A crystal with a chosen mean nearest-neighbour distance among crystals of space group Amm2

Which of 13 crystals of space group Amm2 has a mean nearest-neighbour distance of 2.83 Å, within 0.04 Å? Runs with PBE in VASP 6.6.1 test one candidate at a time.

Known mean atomic mass of the candidates:

| candidate | mean atomic mass (u) |
|---|---|
| Zn3CuO4 | 40.46 |
| Ba2SrTi3O9 | 43.32 |
| TaW2CN2 | 98.11 |
| NaLaZr2O6 | 44.03 |
| Ba4ZrHfTi2O12 | 55.34 |
| Al2B2AsN3 | 24.07 |
| RbK5S6 | 39.44 |
| Ni3PdPt2Si3 | 84.10 |
| KMgZn3AsO3 | 42.50 |
| Zr2ZnNi2Ge | 72.97 |
| WMoTeO9 | 45.95 |
| Sc3Zr3FeTe2 | 79.95 |
| Al2W2BiSb | 125.40 |

The choice uses a trend seen before in crystals of space group Amm2. Crystals of this kind with a higher mean atomic mass mostly have a larger mean nearest-neighbour distance. Start with TaW2CN2. The run gives 2.21 Å. Too low. So the next candidate has a higher mean atomic mass. This is Al2W2BiSb, at 125.40 u. Result: 2.80 Å. This is the crystal we were looking for. No further candidate is needed.